**Which biaxial strain in the (0001) plane brings Pt6Si2Ge (P-62m) to the wanted strain normal to the plane**

The question was at which biaxial strain in the (0001) plane the strain normal to the plane of Pt6Si2Ge (P-62m) reaches 1.4 %, within 0.3 %. I answered it with PET-OMat-S calculations in UPET. The setup allows runs at -2, -1, +1 and +2 %, but not at any other setting.

The first run, at +1 %, gave -1.6 %. With the current value too low, and given that a crystal that is stretched in a plane usually gets thinner across it, the sensible next step was -1 %. It produced 1.6 %. This lands close enough to the target of 1.4 %, and the search ended after two runs. An interpolation between the runs places exactly 1.4 % at about -0.87 %.